Calculations with PBEsol in VASP 6.6.1 are used to determine the biaxial strain in the (100) plane at which the volume per atom of Ba2ZrTiO6 (P4/mmm) equals 13.678 Å³, within 0.020 Å³. The settings at which a calculation may be performed are restricted to -0.5, 0, +0.5 and +1 %.

First, the calculation is carried out at +1 %. The result is 13.917 Å³. It is known that stretching a crystal usually gives it more volume. With the current value too high, the setting is therefore moved to +0.5 %, and 13.819 Å³ is obtained. If the last two points are joined by a straight line, the target is met at roughly −0.22 %. At 0 %, the nearest setting that can be used, the result is 13.721 Å³. As the previous step was correct in direction but short of the target, the next run is made at −0.5 %, giving 13.625 Å³. No setting meets the tolerance. The neighbouring settings −0.5 % and 0 % give results on either side of 13.678 Å³, and the nearer of them, from 0 %, is 13.721 Å³. Linear interpolation between the two places the target at about −0.22 %.